At which pressure does Sr2MgWO6 (I4/m) attain a band gap of 3.031 eV, within 0.010 eV? The question was addressed by a series of PBE calculations in VASP 6.6.1. Only the settings 0, 5, 10 and 20 GPa can be used for the runs.

The first setting tested was 0 GPa, giving 2.984 eV. The first run was made at the extreme end of the available settings, and its result was too low. Only settings on one side therefore remain, and 10 GPa was taken next. It gave 3.089 eV.

From a straight line through the last two points, the target is expected at approximately 4.5 GPa, so the nearest available setting, 5 GPa, was used next, giving 3.038 eV. The target of 3.031 eV is thereby met within the tolerance, and the search was stopped.